# Screening crystals of space group P3m1 for a given mean nearest-neighbour distance

Which of 9 crystals of space group P3m1 has a mean nearest-neighbour distance of 2.5913 Å, within 0.0200 Å? The mean nearest-neighbour distance is calculated for one candidate at a time with PBE+D3(BJ) in SIESTA.

The table below gives the known mean atomic mass of every candidate.

| candidate | mean atomic mass (u) |
|---|---|
| Ga2SbAs | 84 |
| ZnS | 49 |
| MgZn3Se2S2 | 55 |
| LuCuIN | 95 |
| Ga2AsP | 61 |
| Cd2SeS | 84 |
| SrGaSiH | 47 |
| ZnCdHgSe3 | 103 |
| Ga4TeSe2S | 75 |

For crystals of space group P3m1, previous calculations show a trend: the mean atomic mass and the mean nearest-neighbour distance mostly rise together. A higher mean atomic mass therefore suggests a larger mean nearest-neighbour distance. For SrGaSiH, calculated first, the result is 2.1114 Å. The last value is too low. A higher mean atomic mass points to LuCuIN, at 95 u, which gives 2.1881 Å. The result is below the target. We turn to ZnCdHgSe3, whose mean atomic mass is higher at 103 u, and obtain 2.5810 Å. This crystal is therefore the one sought, and the search ends after three runs.